## Tuning the density of CdSnS2 (P4mm) by pressure

At which pressure does the density of CdSnS2 (P4mm) come to 5.14 g/cm³, within 0.02 g/cm³? We answer this with rev-vdW-DF2 calculations in VASP. Runs are available at 0, 0.5, 1 and 2 GPa and at no other setting.

At 1 GPa, the first calculation yields 5.24 g/cm³.

The value so far is too high. Since pressure raises the density, the search moves to 0.5 GPa, which gives 5.13 g/cm³.

That meets the target of 5.14 g/cm³ within the tolerance, and the search stops after two runs.